Which of 12 crystals of space group Fm-3m that contain fluorine comes to a minimum direct gap of 1.953 eV, within 0.200 eV, is found by calculating the candidates one after another with vdW-DF-cx in SIESTA. The starting point is the volume per atom of each candidate, which earlier calculations have already supplied:

```
candidate	volume per atom (Å³)
K2NaRhF6	14.777
CaSiF6	15.599
CaSnF6	19.385
CaHfF6	19.394
CaTiF6	17.762
NaTl2RhF6	15.327
Na2NiF6	12.264
Rb2NaYF6	17.828
Cs2NaYF6	18.776
K2NiF6	14.952
CaZrF6	19.628
Rb2NaRhF6	15.337
```

The choice of candidates is guided by what earlier results show for crystals of space group Fm-3m that contain fluorine: a larger volume per atom usually comes with a larger minimum direct gap.

1. For Rb2NaYF6, tried first, the minimum direct gap is 6.764 eV.
2. To bring the value down toward the target, we take Na2NiF6, with a smaller volume per atom of 12.264 Å³. Its result is 1.417 eV.
3. To bring the value up toward the target, we take K2NaRhF6, with a larger volume per atom of 14.777 Å³. Its result is 1.948 eV.

The target of 1.953 eV has now been reached closely enough, and this crystal ends the search after three runs.